Target for BaZr2PbO6 (Pmm2): a strain normal to the plane of 1.561 %, within 0.200 %. I change the biaxial strain in the (010) plane and calculate each setting with PBE in GPAW. For this, I am restricted to runs at -3, -1.5, +1.5 and +3 %.

I started at +1.5 % and got −0.920 %. The current value is too low, and a crystal that is stretched in a plane usually gets thinner across it. That points me to −3 %, which came out at 2.043 %. Target bracketed by −3 % and +1.5 %. Next run at −1.5 %, in between: 0.972 %. No setting hits the target. −3 % and −1.5 % are neighbours, and 1.561 % lies between their results, but neither is within tolerance. The closest is −3 % with 2.043 %. A straight line between the two reaches 1.561 % at about −2.3 %.